For LiCdH2 (P4/mmm), the pressure is varied until the lattice parameter c equals 2.869 Å within 0.010 Å. Each run uses vdW-DF-cx in SIESTA 5.4.2. Runs are possible only at the following settings: 0, 2.5, 5 and 10 GPa.

The first run, at 0 GPa, gives 2.998 Å. So far the result is too high. It is known that pressure usually shortens the lattice parameters. The next setting is therefore 2.5 GPa, and it yields 2.927 Å. Fitting a straight line to the last two results puts the target near 4.5 GPa. The run is made at 5 GPa, the nearest available setting, and gives 2.874 Å. The result matches 2.869 Å within the tolerance. The search ends here.